La2CuO4 (I4/mmm): adjusting the biaxial strain in the (001) plane to set the density

The task is to find the biaxial strain in the (001) plane that gives La2CuO4 (I4/mmm) a density of 6.85 g/cm³ within 0.01 g/cm³. Each run is a PBE calculation in VASP. Runs are restricted to the following settings: 0, +1, +2 and +3 %.

Starting at 0 %, the result is 7.01 g/cm³. So far the value is too high. The next setting follows from the fact that stretching a crystal usually lowers its density, which points to +1 %. Its result is 6.93 g/cm³. Linearly, the last two runs point to about +2.0 %. The nearest setting is +2 %, and the calculation there gives 6.85 g/cm³. That result is within the tolerance of the target, which ends the search.